Goal: find which of 12 crystals of space group P3m1 has a minimum direct gap of 1.8 eV, within 0.1 eV. Candidates are calculated one at a time with HSEsol in the unnamed code. Structures come from an earlier relaxation with PBEsol. The mean atomic mass of each candidate is already known:

| candidate | mean atomic mass (u) |
|---|---|
| YGa2InN4 | 49.90 |
| B2PN | 16.65 |
| MgSnN2 | 42.76 |
| Ga2InBN4 | 40.14 |
| B3AsPN | 25.39 |
| AlGaInSb3 | 96.13 |
| MgHgO2 | 64.22 |
| Al2GaN3 | 27.62 |
| LaAlO3 | 42.78 |
| LaAgTeO | 97.59 |
| CaZn5O6 | 38.58 |
| ZnCdO2 | 52.45 |

Among crystals of space group P3m1, a higher mean atomic mass has mostly gone with a smaller minimum direct gap in earlier results, and the choice follows this.

The first calculation, for CaZn5O6, gives 2.4 eV.

Too high. We move to a higher mean atomic mass and take YGa2InN4 (49.90 u), which gives 1.8 eV.

This crystal fits the target within tolerance, so the search stops here.